**Volume per atom of In4Sb3P (P-43m) as a function of strain along [110] under uniaxial stress**

Task: find the strain along [110] under uniaxial stress at which In4Sb3P (P-43m) has a volume per atom of 31.246 Å³, give or take 0.020 Å³. Each run uses LDA in the unnamed code. Calculations can be run at -1.5, -0.75, 0, +0.75 and +1.5 %, and at no other setting.

The first run is at -1.5 %. It gives 30.959 Å³. The result so far is too low. Physics gives a guide here: stretching a crystal usually gives it more volume. Following it, we choose -0.75 % and obtain 31.066 Å³. A straight line through the last two runs reaches the target at about +0.51 %. The nearest setting available is +0.75 %. It gives 31.244 Å³. The target is met, so the search finishes.